Which of these 10 crystals that contain magnesium has an entropy at 298 K of 21 J/(K·mol of atoms), within 1 J/(K·mol of atoms)? Each candidate is calculated in turn, with PBEsol in VASP.

We start from known values. Earlier calculations give the following mean nearest-neighbour distance for the candidates:

| candidate | structure | mean nearest-neighbour distance (Å) |
|---|---|---|
| MgSe | wurtzite | 2.5688 |
| Mg5Se4S | Immm | 2.6724 |
| MgAu | CsCl type | 2.8205 |
| BaSrMg4Sb4 | C2/m | 2.9759 |
| MgZn3O4 | Pm-3m | 2.1302 |
| Mg4GePb | P4/mmm | 2.8247 |
| MgHgS2 | P3m1 | 2.4790 |
| Mg4Ag3AuSb4 | P-43m | 2.7753 |
| SrMg2As2 | P-3m1 | 2.7701 |
| Mg2SnS3 | P-3m1 | 2.6567 |

Earlier data on crystals that contain magnesium help here. Those with a larger mean nearest-neighbour distance tend to have a higher entropy at 298 K. So the mean nearest-neighbour distance points to the next candidate. The first candidate is Mg4GePb. Its entropy at 298 K comes out at 34 J/(K·mol of atoms). Too high. Next comes a crystal with a smaller mean nearest-neighbour distance, MgZn3O4 (2.1302 Å). Result: 21 J/(K·mol of atoms). This crystal matches the target 21 J/(K·mol of atoms). The search stops after two runs.